Worked exercise: using MACE-MPA-0 in MACE, determine the strain along [100] under uniaxial stress for which the mean nearest-neighbour distance of MgZnCdO3 (Imm2) equals 2.0426 Å to within 0.0007 Å. Runs are available at -3, -1.5, 0, +1.5 and +3 % only, so the answer must be sought among these settings.

A first calculation at 0 % yields 2.0401 Å.

Our value is too low at this stage. Since stretching a crystal usually moves its atoms apart, the next setting to try is +3 %, and it gives 2.0456 Å.

A straight line through the last two runs reaches the target at about +1.4 %. The nearest available setting is +1.5 %, which gives 2.0429 Å.

That result is close enough to the target of 2.0426 Å, and the search ends after three runs.

For reference, the following table gathers every run made in this exercise, in the order performed.

```
strain (%),mean nearest-neighbour distance (Å)
0,2.0401
3,2.0456
1.5,2.0429
```